We searched for the pressure at which the mean nearest-neighbour distance of CuSe (P6_3/mmc) equals 2.27 Å to within 0.01 Å. All runs used PBEsol as implemented in VASP 6.6.1. The calculations are limited to 0, 3, 6 and 9 GPa.

The starting point was 0 GPa, which gave 2.35 Å. So far the result is too high. It is known that pressure usually brings the atoms closer together. The search therefore moves to 3 GPa. There the value is 2.32 Å.

The last two runs define a straight line that meets the target at roughly 8.0 GPa. The nearest setting we could use was 9 GPa, and it gave 2.28 Å. This lies within the tolerance of the target value. No further runs are needed.